For YScN2 (P4/mmm), what strain along [100] under uniaxial stress gives a mean nearest-neighbour distance of 2.332 Å within 0.002 Å? Calculations with PBEsol, done in VASP 6.6.1, will tell us. The calculations can only be run at the following settings: -4.5, -3, -1.5 and 0 %.

We begin at -3 % and obtain 2.318 Å. The result so far is too low. Since stretching a crystal usually moves its atoms apart, the next setting should lie on the side that corrects this, so we ran -1.5 %, which gave 2.331 Å. The value is within the tolerance, which completes the search after two runs.